## Finding the strain along [100] under uniaxial stress that gives MgZnO2 (P4/mmm) a chosen band gap

This section searches for the strain along [100] under uniaxial stress that gives MgZnO2 (P4/mmm) a band gap of 1.681 eV, within 0.008 eV, using PBE in ABINIT. The relaxation of the structures was carried out with LDA, before the calculations reported here. The available settings are -1, 0, +1 and +2 %. Calculations at any other setting cannot be requested.

A first run at 0 % yields 1.795 eV.

This is above the target, and one run does not show which way to go, so a second run is made at +1 %. It gives 1.740 eV.

A linear estimate based on the last two runs points to about +2.1 %. At +2 %, the closest setting available, we obtain 1.681 eV.

With that, the target is reached within the tolerance and the workflow stops.

The following table gives each run from the steps above, in the order in which they were made.

| strain (%) | band gap (eV) |
|---|---|
| 0 | 1.795 |
| 1 | 1.740 |
| 2 | 1.681 |